## A crystal with a chosen minimum direct gap among crystals that contain selenium

I ask which of 17 crystals that contain selenium has a minimum direct gap of 4.464 eV, within 0.100 eV, and calculate the minimum direct gap for one candidate at a time with mTASK in VASP. Before these calculations I relaxed the crystal structures with a different method, r2SCAN.

Known beforehand is the mean atomic mass of each candidate. It is listed here.

```
candidate,structure,mean atomic mass (u)
Mg2TeSe,P3m1,63.8
Ca2CdSe2F2,P-4m2,55.5
Cd3TeSeS,Imm2,96.0
InCuSe2,P-4m2,84.1
CuAgSb2Se4,Pmn2_1,91.4
Ga2TeSeS,Cc,75.6
TlAgSe,Pnma,130.4
MgZnSe2,R3m,61.9
Ca5SeS4,C2/m,40.8
IrSbSe,P2_13,131.0
Zn2GaAgSe4,I-42m,78.0
Sr2CdSe2F2,P-4m2,69.1
IrSnSe,P2_1/c,130.0
ZnCd2Se3,P3m1,87.9
Ba2CdSe2F2,P-4m2,83.3
Ba5SeS4,C2/m,89.4
Pb5SeS4,C2/m,124.3
```

Earlier results for crystals that contain selenium show that those with a higher mean atomic mass mostly have a smaller minimum direct gap, and I use this to guide the choice.

I start with IrSnSe and obtain 1.137 eV.

Too low. I therefore pick MgZnSe2, whose mean atomic mass is lower at 61.9 u, and obtain 3.510 eV.

The value falls short of the target. Next comes Ca5SeS4, with a lower mean atomic mass of 40.8 u, and it gives 4.480 eV.

So this is the crystal the search was meant to find.